# Finding a crystal with a given band gap among crystals that contain aluminium

Using WC in Quantum ESPRESSO, I calculate the band gap of 13 crystals that contain aluminium one at a time until one reaches 3.247 eV within 0.100 eV. The crystal structures used here had been relaxed beforehand with PBEsol.

The mean atomic mass of all candidates is known beforehand. It is given in the following table.

```
candidate	mean atomic mass (u)
Al6Co2RhRu3 (Cmmm)	57
YScAl2As4 (R-3m)	61
AlCuPtRh (F-43m)	97
Al2InN3 (Immm)	35
Al8CoRh2IrRu4 (Cmmm)	67
ScAlN2 (P3m1)	25
Al3Ga2InP6 (Cm)	43
YScAl2N4 (R-3m)	30
Al2BSbP2 (P3m1)	41
YAl3N4 (R-3m)	28
TiAl2BiO6 (R3)	41
AlP (zinc blende)	29
TaAlNiRu (P4mm)	92
```

In earlier results for crystals that contain aluminium, the band gap mostly went down when the mean atomic mass went up. This guides the search.

1. The first candidate is Al6Co2RhRu3, with a band gap of 0.000 eV.
2. That is too low, so I take a crystal with a lower mean atomic mass next: ScAlN2, whose mean atomic mass is 25 u. It gives 3.198 eV.

The result lies within the tolerance, so this crystal is the one sought.